The question addressed is at which pressure the density of YTlAu2 (Heusler) reaches 13.594 g/cm³, within 0.010 g/cm³. This is answered by PBEsol calculations in VASP 6.6.1. The choice of setting is confined to 0, 0.5, 1 and 1.5 GPa, as runs cannot be performed anywhere else.

A first run was made at 0 GPa, giving 13.556 g/cm³. The value obtained so far is too low. Since pressure raises the density, the next run is made with 1 GPa, which gives 13.698 g/cm³. A straight line through the last two runs reaches the target at about 0.27 GPa. The nearest available setting, 0.5 GPa, was run next and gave 13.627 g/cm³. The search is concluded without a suitable setting being found. The target, 13.594 g/cm³, falls between the results for 0 GPa and 0.5 GPa, but both lie outside the tolerance. The best result is 13.627 g/cm³, obtained with 0.5 GPa, and the target would be reached at about 0.27 GPa by linear interpolation.